To find the strain along [001] under uniaxial stress at which ZnSn3O4 (I4mm) had a transverse strain of -0.091 %, within 0.010 %, a series of PBE+D3(BJ) calculations was run in ABINIT. Runs were possible at -2, -1, +1 and +2 % and at no intermediate or further settings.

The first value obtained, at -1 %, was 0.065 %. The value so far was too high. Since a crystal that is stretched in one direction usually shrinks across it, the next run used +1 %, which gave -0.052 %. A linear estimate from the last two runs put the target at about +1.7 %, so the next run was made at the nearest available setting, +2 %. It gave -0.096 %. This met the target within the tolerance, which concluded the search.